Calculations with LDA in the unnamed plane-wave code are used to find which of 10 crystals of space group P6_3mc reaches a band gap of 3.51 eV, within 0.20 eV. We go through the candidates one by one.

Each candidate comes with a known mean atomic mass, as listed here.

```
candidate  mean atomic mass (u)
LiGeN                      31.2
LiBH4                       3.6
SiGe                       50.4
CdI2                      122.1
PbI2                      153.7
AlPO4                      20.3
SnS2                       60.9
LiF                        13.0
LaN                        76.5
LiBr                       43.4
```

We can make use of earlier results for crystals of space group P6_3mc. In those, the mean atomic mass and the band gap mostly move in opposite directions, so a higher mean atomic mass points to a smaller band gap. The first candidate is SiGe, which gives 0.32 eV. That is too low, so next we pick a crystal with a lower mean atomic mass: LiBH4, at 3.6 u. It gives 6.38 eV. Drawing a straight line through the last two results, we expect the target near a mean atomic mass of 25.8 u. The closest remaining candidate is LiGeN at 31.2 u, and it gives 1.51 eV. From the last two points, a straight line gives a mean atomic mass of about 19.9 u for the target. We pick AlPO4, whose mean atomic mass of 20.3 u is nearest, and obtain 5.33 eV. Let us take stock. The results so far, combined with the rule that guided our choices, say that the crystal we seek should have a mean atomic mass between 20.3 u and 31.2 u. Checking the list of untried candidates, we find none in this range. The search therefore ends without a find. For comparison, the closest value seen across four runs was 5.33 eV, for AlPO4.